Finding a wanted substitution energy among bismuth-doped crystals

The search covers 10 bismuth-doped crystals, with the goal of a substitution energy of 1.430 eV to within 0.200 eV. Candidates are calculated one by one with PET-MAD-S 1.6 as implemented in UPET.

Earlier calculations give the distance to the site's neighbours of each candidate, as listed in the following table.

```
candidate	crystal structure	defect	mean distance to neighbours (Å)
TaWMoN3	P3m1	Bi-doped, cell of 24 atoms	2.47
TaNb2CN2	P3m1	Bi-doped, cell of 24 atoms	2.42
Si5Ge2C3	Cm	Bi-doped, cell of 30 atoms	2.40
Mg2MoN2Cl	P-6m2	Bi-doped, cell of 24 atoms	2.41
CuAuSn2	P-6m2	Bi-doped, cell of 32 atoms	2.93
Ga3SbAsP	P3m1	Bi-doped, cell of 24 atoms	2.64
GeSn3O8	Pmmm	Bi-doped, cell of 24 atoms	2.15
Cu2SiS3	Cc	Bi-doped, cell of 36 atoms	2.65
CaMg7Si4	P-43m	Bi-doped, cell of 24 atoms	2.86
NaAlGe	P4/nmm	Bi-doped, cell of 24 atoms	2.87
```

Earlier results for bismuth-doped crystals indicate that the distance to the site's neighbours and the substitution energy mostly move in opposite directions. Candidates with a larger distance to the site's neighbours are therefore expected to have a lower substitution energy.

The first candidate is Bi-doped TaNb2CN2, whose substitution energy comes out as 6.885 eV. The result lies above the target, so the search turns to Bi-doped CuAuSn2, whose distance to the site's neighbours of 2.93 Å is larger. Its calculated value is 0.342 eV. Drawing a straight line through the two most recent results points to a distance to the site's neighbours near 2.85 Å. Among the crystals left, Bi-doped CaMg7Si4, at 2.86 Å, is nearest, and its result is 1.745 eV. A straight line through the last two results places the target at a distance to the site's neighbours of about 2.88 Å. Of the remaining candidates, Bi-doped NaAlGe comes nearest, with 2.87 Å, and it gives 0.426 eV. The interval from 2.86 Å to 2.87 Å is where, according to the results and the guiding rule, the distance to the site's neighbours of the wanted crystal should lie. None of the candidates not yet computed falls inside it, and the search therefore ended without a result. Its closest approach was Bi-doped CaMg7Si4, at 1.745 eV.